Target: a lattice parameter c of 5.655 Å for InN (wurtzite), within 0.010 Å. Setting varied: pressure. Method: MACE-MPA-0 in MACE. Only the settings 0, 5, 10, 15 and 20 GPa can be used here, so any value in between has to be judged from these runs.

A first calculation at 0 GPa returns 5.788 Å. At this point the result is too high. It is known that pressure usually shortens the lattice parameters. Following that, the next run uses 5 GPa, and the value there is 5.700 Å. Since the last step moved toward the target without reaching it, we go further, to 10 GPa, and obtain 5.629 Å. This search finds no acceptable setting. The results for the adjacent settings 5 GPa and 10 GPa lie on either side of 5.655 Å, and both fall outside the tolerance. 10 GPa is closer, with 5.629 Å. By linear interpolation, the target corresponds to roughly 8.2 GPa.